Question: what biaxial strain in the (010) plane gives B6PN5 (Cm) a strain normal to the plane of 0.25 %, within 0.05 %? The runs below use r2SCAN as implemented in the unnamed code. Runs are available at -2, -1, +1 and +2 % and at no other settings.

Run one, at +2 %: -0.45 %. Result so far: too low. It is known that a crystal that is stretched in a plane usually gets thinner across it, which points to +1 %. That run gives -0.24 %.

Fitting a straight line to the last two runs, I expect the target near -1.3 %. The run at -1 %, the nearest option, gives 0.25 %. The search ends at -1 %, which gives 0.25 %, within the tolerance. It took three runs.

I summarise all of these runs in the following table, in the order made.

| strain (%) | normal strain (%) |
|---|---|
| 2 | -0.45 |
| 1 | -0.24 |
| -1 | 0.25 |